We look among 11 crystals that contain zirconium for one with an elastic constant C11 of 186.30 GPa, to within 10.00 GPa. Each candidate is calculated separately with PET-OMat-S in UPET. For each candidate we already have the formation energy from previous calculations, as listed here:

```
candidate,structure,formation energy (eV/atom)
ZrFePdSi2,I-4m2,-0.68
ZrRu,CsCl type,-0.65
Zr2Hf2NbN5,I4/mmm,-1.65
ZrHf3N4,R-3m,-1.81
ZrW2N3,P-3m1,-0.50
Zr4HfN5,R-3m,-1.82
Zr2NbC,P6_3/mmc,-0.35
Zr2NiRuSi2,R-3m,-0.35
ZrMoCN,P3m1,-0.75
Cs2BaZrS4,P-3m1,-1.31
ZrVHg,I4mm,0.17
```

Earlier results for crystals that contain zirconium show that those with a higher formation energy mostly have a lower elastic constant C11. We use this to guide the choice of the next candidate.

1. The calculation for Zr2Hf2NbN5, our first candidate, returns 430.71 GPa.
2. Since the value is too high, the next choice is ZrW2N3, whose formation energy of -0.50 eV/atom is higher. It yields 405.31 GPa.
3. To bring the value down toward the target, we try a higher formation energy. Zr2NbC, at -0.35 eV/atom, gives 190.76 GPa.

This crystal falls within the tolerance of the target, so the search ends with it.